### Finding the pressure that gives VSe2 (CdI2 type) a chosen Fermi velocity

The aim here is to find the pressure at which VSe2 (CdI2 type) has a Fermi velocity of 3.02 ×10⁵ m/s, within 0.01 ×10⁵ m/s. The Fermi velocity was calculated with rVV10 in the unnamed plane-wave code. Runs could be performed only at 0, 0.5, 1 and 1.5 GPa.

At 1 GPa, the first calculation yields 2.99 ×10⁵ m/s. Because the value is too low and one run gives no direction, we made a second run at 0.5 GPa. This yields 2.92 ×10⁵ m/s. The change was in the wrong direction, so we tried 1.5 GPa, on the opposite side. This gives 3.06 ×10⁵ m/s. No available setting meets the tolerance. The results for 1 GPa and 1.5 GPa, which are neighbours, bracket the target of 3.02 ×10⁵ m/s, and of the two, 1 GPa comes closest with 2.99 ×10⁵ m/s. Linear interpolation puts the target at about 1.21 GPa.